Si3SnO8 (Pmmm): setting the volume per atom by means of the share of Si replaced by Ge

Which share of Si replaced by Ge brings the volume per atom of Si3SnO8 (Pmmm) to 8.966 Å³, within 0.060 Å³, was established by successive PBEsol calculations with VASP 6.6.1. Only the settings 0, 33.3, 66.7 and 100 % can be examined, as the runs are restricted to these values.

The search begins at 66.7 %, where the value is 9.785 Å³.

The value is too high, but the direction of the required change is not yet known. A calculation at 0 % gives 8.982 Å³.

That result falls within the tolerance, which brought the search to an end.